## Finding the right pressure for a target mean nearest-neighbour distance of VMoSi3Ge (Amm2)

For VMoSi3Ge (Amm2), which pressure brings the mean nearest-neighbour distance to 2.570 Å, give or take 0.001 Å? We find out by running r2SCAN in VASP 6.6.1. Only the settings 0, 1.5, 3 and 4.5 GPa can actually be computed here.

At 0 GPa, the first result is 2.576 Å. We are too high at the moment. Recall that pressure usually brings the atoms closer together. Following that, we try 1.5 GPa next, which gives 2.570 Å. This is within the tolerance, and no further runs are needed.